To find which of 14 elemental crystals has a Fermi velocity of 13.134 ×10⁵ m/s within 0.500 ×10⁵ m/s, candidates are calculated singly with revPBE in ABINIT. The table lists the mean nearest-neighbour distance of each candidate from earlier calculations.

```
candidate	structure	mean nearest-neighbour distance (Å)
Mo	bcc	2.746
Li	fcc	3.102
Al	hcp	2.838
As	Pm-3m	2.747
Y	hcp	3.576
Cd	hcp	3.112
W	bcc	2.764
Nb	hcp	2.885
Sr	bcc	4.204
Ta	fcc	2.998
Ta	bcc	2.887
Si	Pm-3m	2.541
Pt	fcc	2.820
Sc	hcp	3.254
```

For elemental crystals, earlier results link the mean nearest-neighbour distance to the Fermi velocity: where the mean nearest-neighbour distance is larger, the Fermi velocity is mostly lower. The choice of candidates follows this.

For Sc, the first candidate, the Fermi velocity comes out as 2.217 ×10⁵ m/s. This is too low, so a crystal with a smaller mean nearest-neighbour distance is next: Si, at 2.541 Å. It gives 13.219 ×10⁵ m/s. This is the crystal that was looked for, and the search ends.